# Setting the mean nearest-neighbour distance of BaSrHf2O6 (Imm2) by adjusting the pressure

The mean nearest-neighbour distance of BaSrHf2O6 (Imm2) should come to 2.1536 Å, within 0.0040 Å. Runs with vdW-DF-C09 in SIESTA search for the pressure that gives it. The only available settings are 0, 5, 10 and 20 GPa.

A first run at 0 GPa yields 2.1879 Å.

Because pressure usually brings the atoms closer together, a value that is too high points to 10 GPa as the next setting. It gives 2.1454 Å.

Since the results at 0 GPa and 10 GPa bracket the target, 5 GPa is tried next and gives 2.1652 Å.

The target of 2.1536 Å falls between the results for 5 GPa and 10 GPa, and neither is close enough. The best available is 10 GPa, with 2.1454 Å. Interpolating linearly between the two gives about 7.9 GPa.